### Target band gap: a search across crystals that contain scandium

This section describes how I searched 14 crystals that contain scandium for a band gap of 2.64 eV (within 0.10 eV), computing the band gap for each candidate in turn with LDA in SIESTA.

The table below gives the mean nearest-neighbour distance of every candidate, taken from earlier calculations.

```
candidate     structure  mean nearest-neighbour distance (Å)
ScGaSb2            P3m1                               2.6846
Sc2AlInN4          P3m1                               2.0094
ScAg4              I4/m                               2.8506
ScAu2       cubic Laves                               2.8519
ScNbO4               Pc                               1.9804
ScAlO3              R32                               1.9392
Sc2Te2Se            R3m                               2.7470
Y3Sc3AlN7           R3m                               2.2535
ScGe2BiSe5          R3m                               2.6850
ScIn2Bi2As        P-6m2                               2.7154
YScAlN3            Imm2                               2.1391
Sc2GaInSe6           R3                               2.6073
ScN            P6_3/mmc                               2.1181
ScSi3        Cu3Au type                               2.7557
```

To choose among the candidates, I relied on earlier results for crystals that contain scandium: in these, the band gap is mostly smaller where the mean nearest-neighbour distance is larger.

Starting with ScN, I obtain 0.24 eV. Since the result falls short of the target, the next candidate has a smaller mean nearest-neighbour distance. I took ScAlO3 (1.9392 Å) and obtained 4.35 eV. Linearly, the last two results suggest a mean nearest-neighbour distance of roughly 2.0136 Å. The nearest remaining candidate, Sc2AlInN4 (2.0094 Å), gives 1.96 eV. The last two results, joined by a straight line, point to a mean nearest-neighbour distance of about 1.9894 Å. Among those left, ScNbO4 is closest, at 1.9804 Å. It yields 2.60 eV. With this result, the crystal meets the target value 2.64 eV, and no further candidates were needed.